## In-plane stress of Al2PN (P3m1) as a function of biaxial strain in the (0001) plane

The task is to find the biaxial strain in the (0001) plane at which the in-plane stress of Al2PN (P3m1) reaches -2.609 GPa, within 0.500 GPa. r2SCAN calculations in VASP provide the answer. The available runs cover -2, -1, +1 and +2 % and no settings in between.

The first run, at +2 %, gives 4.717 GPa. The current result is too high, and more stretching needs more tensile stress. The search therefore tries +1 % next and obtains 2.441 GPa.

The linear estimate from the last two runs puts the target near -1.2 %. We run the closest setting, -1 %, and get -2.668 GPa. The run at -1 % returns -2.668 GPa, which meets the target of -2.609 GPa. We stop after three runs.